Adjusting share of Ni replaced by Ir to reach a target linear thermal expansion coefficient at 300 K in NiSi2 (fluorite)

The question is: what share of Ni replaced by Ir brings the linear thermal expansion coefficient at 300 K of NiSi2 (fluorite) to 8.36 ×10⁻⁶/K, to within 0.10 ×10⁻⁶/K? The calculations use r2SCAN in VASP. Only the following settings can be used in a run: 0, 25, 50 and 75 %.

The first run, at 0 %, gives 9.89 ×10⁻⁶/K.

The result of the first run, made at the edge of the range of settings, was above the target. This leaves settings on one side only. Of these, 25 % is run next, with the result 8.41 ×10⁻⁶/K. No further runs are needed, because this value is within the tolerance. In total, the search took two runs.